## Looking through films that contain aluminium for a set minimum direct gap

Which of 11 films that contain aluminium has a minimum direct gap of 2.2 eV, within 0.1 eV? The minimum direct gap is calculated with PBEsol in GPAW 26.7.0, one candidate at a time. The following table shows the mean nearest-neighbour distance of each candidate. These values come from earlier calculations.

| candidate | crystal structure | film | mean nearest-neighbour distance (Å) |
|---|---|---|---|
| AlInO3(010) | Cc | 6.1 Å | 1.793 |
| Al2InAs3(11-20) | P3m1 | 4.1 Å | 2.440 |
| Al3BiSbAs(11-20) | P3m1 | 4.3 Å | 2.540 |
| AlGa2Bi3(100) | I-4m2 | 9.0 Å | 2.735 |
| LiAlBr4(100) | Cmmm | 8.4 Å | 2.416 |
| Al2Ga2InAs5(11-20) | R3m | 6.1 Å | 2.471 |
| Al2InSbAs2(100) | Imm2 | 10.5 Å | 2.514 |
| AlAgSeS(010) | Cc | 8.2 Å | 2.348 |
| Al2SbP(11-20) | P3m1 | 8.2 Å | 2.416 |
| Al4GaAs5(010) | Cm | 8.0 Å | 2.442 |
| AlInAs2(11-20) | R3m | 8.3 Å | 2.490 |

Among films that contain aluminium, a larger mean nearest-neighbour distance usually goes with a smaller minimum direct gap. The search uses this as a guide. The first calculation is for Al2Ga2InAs5(11-20). It yields 0.4 eV. That is too low, so the next candidate should have a smaller mean nearest-neighbour distance. The choice is AlInO3(010), whose mean nearest-neighbour distance is 1.793 Å. It gives 2.1 eV. The result falls within the tolerance. This is the crystal the search set out to find.